Finding the biaxial strain in the (0001) plane at which Sb (R-3m) reaches a target in-plane stress

Here the biaxial strain in the (0001) plane is varied until the in-plane stress of Sb (R-3m) comes to 1.180 GPa, allowing 0.200 GPa either way. Each run is an r2SCAN calculation in VASP. Of all the settings one might want, only -2.4, -1.2, +1.2 and +2.4 % can actually be computed.

At -1.2 % the result is -1.157 GPa.
The value so far is too low. Since more stretching needs more tensile stress, the next setting to try is +2.4 %, which gives 2.278 GPa.
A linear estimate based on the last two runs suggests +1.2 %. The closest setting is +1.2 %, and the calculation there gives 1.174 GPa.
That falls within the tolerance around the target, which ends the search.